Target: a band gap of 0.437 eV for SrGaSnH (P3m1), within 0.003 eV. The setting varied is strain along [0001] under uniaxial stress, and the band gap is calculated with PBEsol using Quantum ESPRESSO. Only the following settings can be checked: 0, +1.5, +3 and +4.5 %.

At +4.5 %, the starting point, the result is 0.313 eV. Too low at the extreme setting means every candidate left lies on one side of it. The next run uses +1.5 % and returns 0.429 eV. The trend is right but the step was too small, so 0 % was tried next, giving 0.437 eV. That is within tolerance of the target, so the search stops here.